**Picking from films with (100) faces a crystal with the right ionisation energy**

I looked for one of 12 films with (100) faces with an ionisation energy of 7.681 eV within 0.100 eV, calculating the candidates one by one with r2SCAN+rVV10 in the unnamed code. For the geometries, I used structures that had been relaxed with PBEsol beforehand. The table below gives the band gap for each candidate, taken from earlier calculations.

| candidate | crystal structure | film | band gap (eV) |
|---|---|---|---|
| Ga5Sb3AsP(100) | – | 8 Å, P at the surface | 1.0 |
| SiGeN2O(100) | P2_1 | 19.2 Å | 3.6 |
| Ga5Sb3As2(100) | – | 8 Å, As at the surface | 1.0 |
| SrYCoO4(100) | I4mm | 3.7 Å | 1.1 |
| Mg4ZnO5(100) | C2/m | 17.2 Å | 0.6 |
| Zr3S2O4(100) | – | 8 Å, S at the surface | 1.7 |
| HfO2(100) | Pca2_1 | 5.2 Å | 4.5 |
| TaCrO4(100) | Pmn2_1 | 9.1 Å | 1.0 |
| NaLiAl2Se4(100) | C222_1 | 9.1 Å | 1.4 |
| TiVO4(100) | P-42_1m | 9.1 Å | 0.3 |
| Al3Ga2Sb5(100) | C2 | 14.6 Å | 0.4 |
| Ga5Sb3AsN(100) | – | 8 Å, N at the surface | 1.0 |

Within films with (100) faces, earlier results point to a higher ionisation energy for those with a larger band gap in most cases, so I used that as a guide.

SrYCoO4(100) was calculated first and gave an ionisation energy of 3.604 eV.

Too low, so I moved to a crystal with a larger band gap, namely SiGeN2O(100) (3.6 eV), which gave 7.065 eV.

A straight line through the last two results puts the target at a band gap of about 4.0 eV. Of those left, HfO2(100) comes nearest with 4.5 eV, and it gave 7.717 eV.

This crystal fits the target, so no further candidates needed checking.